Which of the crystals of four elements has the wanted formation energy

I want to find which of 14 crystals of four elements has a formation energy of -2.216 eV/atom, within 0.080 eV/atom. I calculate the formation energy one candidate at a time with LDA in CP2K.

The candidates and their mean atomic masses, which are already known:

| candidate | mean atomic mass (u) |
|---|---|
| GeSnTeSe (R3m) | 99.5 |
| ScInGe2Te5 (P3m1) | 104.8 |
| YScIn2N4 (P3m1) | 52.4 |
| AlGa3In2P6 (Cm) | 54.3 |
| AlIn2Sb2As (P3m1) | 95.8 |
| Y2Sc5GaN8 (C222) | 36.5 |
| Al2GaInS6 (R3) | 43.1 |
| TiAl2PbO6 (P-3m1) | 40.5 |
| GeSn3Se6S2 (P-3m1) | 80.6 |
| Bi4PIO4 (C2/m) | 105.8 |
| ZnAl2GeO6 (P-6m2) | 28.8 |
| Si5Ge4PbC2 (Cm) | 55.2 |
| MgCdI2Br2 (Pmm2) | 91.7 |
| YInCO (P6_3mc) | 57.9 |

For crystals of four elements, earlier results suggest that the formation energy is mostly higher when the mean atomic mass is higher. I pick the next candidate with this in mind.

The first run, on AlGa3In2P6, gives -0.145 eV/atom.

To bring the value down I go to a lower mean atomic mass: ZnAl2GeO6 at 28.8 u gives -2.257 eV/atom.

That matches the target of -2.216 eV/atom, so the search ends here after two runs.